**Searching crystals of three elements for a wanted minimum optical phonon frequency**

Using MACE with MACE-MPA-0, we calculate the minimum optical phonon frequency of 12 crystals of three elements one at a time until one comes within 4.0 cm⁻¹ of 135.9 cm⁻¹.

The table below summarizes what earlier calculations give for the bulk modulus of each candidate.

| candidate | structure | bulk modulus (GPa) |
|---|---|---|
| Ag2PdSn | F-43m | 87.74 |
| TaAlO4 | Cmmm | 202.35 |
| ScNbPt2 | Amm2 | 153.67 |
| GaFe3C | Pm-3m | 222.28 |
| CoCuSn8 | C222 | 56.03 |
| Ge2Sn5Pb3 | R3m | 33.93 |
| TaAlN2 | P3m1 | 225.35 |
| CdHg2S3 | Imm2 | 49.35 |
| Zn2CuO3 | I-4m2 | 119.76 |
| ZnCo2Se4 | spinel | 87.15 |
| ZrMoN2 | P6_3/mmc | 329.65 |
| Co4AgRh | P-6 | 153.14 |

Among crystals of three elements, earlier results indicate that the bulk modulus and the minimum optical phonon frequency tend to rise together. This is used to guide the choice. Our first calculation, for TaAlO4, yields 125.0 cm⁻¹. That is too low, so we turn to a crystal with a higher bulk modulus: TaAlN2, whose bulk modulus is 225.35 GPa. It gives 158.7 cm⁻¹. A straight line through the last two results puts the target at a bulk modulus of about 209.79 GPa. Of the remaining candidates, GaFe3C (222.28 GPa) comes closest, and it gives 138.6 cm⁻¹. That settles it: this is the crystal the search set out to find.